For ZnCd2S3 (Imm2), the question was at which pressure its band gap would equal 1.069 eV, to within 0.010 eV. Runs with PBEsol+D3(BJ) in Quantum ESPRESSO 7.5 were made to answer it. Before these calculations, the structures had been relaxed using PBE. The calculations were restricted to the settings 0, 1.5, 3 and 6 GPa, and no other values were accessible.

The first value obtained, at 3 GPa, was 1.182 eV.

Too high a value had been obtained, and with only one run the direction was unclear. At 0 GPa, the second run gave 1.072 eV.

The search was therefore finished, having reached 1.069 eV within the tolerance.